We look for a crystal with a formation energy of -0.6352 eV/atom, allowing 0.1000 eV/atom. There are 12 candidates, all crystals of space group P4_2/mmc that contain oxygen. The calculations use PBEsol in Quantum ESPRESSO 7.5, one candidate at a time. The candidates and their known mean atomic mass are listed here.

```
candidate	mean atomic mass (u)
BaSrHfSnO6	61.81
LiO	11.47
NiO	37.35
KSrZrNbO6	40.68
FeO	35.92
BaZrNbPbO6	62.47
LaTiAlPbO6	51.70
BaSrZrHfO6	59.07
BaSrScTaO6	54.69
SbO2F	43.19
CuO	39.77
NaO	19.49
```

Among crystals of space group P4_2/mmc that contain oxygen, earlier results link mean atomic mass and formation energy. A higher mean atomic mass mostly means a lower formation energy. We pick candidates on that basis.

1. We begin with SbO2F and get -1.3557 eV/atom.
2. Too low. Next is FeO, whose mean atomic mass is lower (35.92 u). The result is -0.9748 eV/atom.
3. This is too low, so we need a lower mean atomic mass. NaO has 19.49 u. Its result is -0.6769 eV/atom.

This crystal matches the target. The search ends.